Exercise: at which biaxial strain in the (010) plane does the minimum direct gap of ZnCdSi2O6 (Cm) reach 1.362 eV, within 0.030 eV? We answer this with calculations using PBE+D3 in SIESTA. Before these calculations, the structures had been relaxed with PBEsol. Calculations are available only at -1.5, -0.75, 0, +0.75 and +1.5 %.

Start with 0 %. The calculation returns 1.415 eV. Too high. With one point we cannot tell which way to move. So we try -1.5 %. The result is 1.670 eV. The direction was wrong. A run on the other side, at +1.5 %, gives 1.168 eV. Between 0 % and +1.5 % the value passes the target. We run at +0.75 % and get 1.288 eV. The answer is that no available setting works. The target 1.362 eV lies between the results of the neighbours 0 % and +0.75 %, and both are outside the tolerance. The closest is 0 %, giving 1.415 eV. A straight line through the two results reaches the target near +0.31 %.